### Search over pressure for a target density in SnPbSe2 (R-3m)

At which pressure does the density of SnPbSe2 (R-3m) come to 7.8 g/cm³, within 0.1 g/cm³? We answer this with PBEsol runs in VASP 6.6.1. We can run the calculations only at 0, 2, 4 and 8 GPa.

Starting point 0 GPa. Result: 7.3 g/cm³. So far the value is too low, and pressure raises the density. This points to 4 GPa as the next setting. It gives 7.8 g/cm³. This is within the tolerance, so the search stops here.